Task: among 8 crystals that contain strontium, find one with a density of 7.6 g/cm³, within 0.1 g/cm³. Each candidate is calculated in turn with PBEsol in VASP. Each candidate's mean atomic mass is known in advance. It is given below.

| candidate | structure | mean atomic mass (u) |
|---|---|---|
| SrLa3Bi2 | Immm | 154 |
| Sr2HfSnO6 | P4/m | 57 |
| Sr4MnCuO6 | C2/m | 47 |
| BaSrRu2O6 | Imm2 | 52 |
| SrSnTe3 | P6_3/mmc | 118 |
| SrAl2Ge2O8 | P-3 | 32 |
| Sr2ZrPbO6 | Fm-3m | 57 |
| Sr2FeMoS6 | Fm-3m | 52 |

For crystals that contain strontium, those with a higher mean atomic mass mostly have a higher density. This guides the choice.

SrAl2Ge2O8 is calculated first. Its density is 3.6 g/cm³.

That is too low. So a crystal with a higher mean atomic mass is next: SrLa3Bi2, with 154 u. It gives 7.6 g/cm³.

This crystal fits. The search stops here.